Of 15 crystals that contain aluminium, which reaches a Young's modulus of 226.21 GPa (tolerance 9.00 GPa)? Each candidate is calculated in turn with PBE in CP2K. Known formation energy per candidate, taken from previous calculations:

| candidate | formation energy (eV/atom) |
|---|---|
| Sc3AlGe (Pm-3m) | −0.1373 |
| AlBPN (Pmc2_1) | −0.5905 |
| AlGaSbP (Pmm2) | −0.2922 |
| Al2CuIr (P4/mmm) | −0.5508 |
| TiAl (P4/mmm) | −0.4146 |
| Ta3AlC4 (Cmmm) | −0.4609 |
| Al3Ir (P-6m2) | −0.2803 |
| Al2PN (R-3m) | −0.4641 |
| AlGa (R-3m) | 0.0402 |
| AlInSbP (Pmm2) | −0.2263 |
| Al2Ru (I4/mmm) | −0.6672 |
| AlGaSbAs (Pmm2) | −0.2769 |
| Hf2AlGa (Cmmm) | −0.4339 |
| AlSb (Cmcm) | 0.0625 |
| AlInSbAs (Pmm2) | −0.2129 |

Among crystals that contain aluminium, those with a higher formation energy have mostly had a lower Young's modulus in earlier results. The choice follows this trend.

The first candidate, TiAl, gives 170.05 GPa. A lower formation energy should raise the result. Candidate Al2CuIr (−0.5508 eV/atom) gives 189.24 GPa. Since the value is below the target, AlBPN follows, with its lower formation energy of −0.5905 eV/atom. It gives 227.46 GPa. This crystal is the one sought. Search complete.